The task is to find a strain along [100] under uniaxial stress for Nb6C5 (C2/m). At that strain along [100] under uniaxial stress, the volume per atom should be 12.07 Å³, within 0.02 Å³. Calculations with PBE in Quantum ESPRESSO answer this. The settings at which a calculation may be performed are restricted to -2.4, -1.2, 0, +1.2 and +2.4 %.

Start at +2.4 %. The result is 12.40 Å³. So far the result was too high. It is known that stretching a crystal usually gives it more volume. That pointed to +1.2 % as the next setting. The run gave 12.32 Å³.

Draw a straight line through the last two results. It meets the target near -2.5 %. The closest setting is -2.4 %, which gives 12.08 Å³. The target is met within the tolerance. That ends the search after three runs.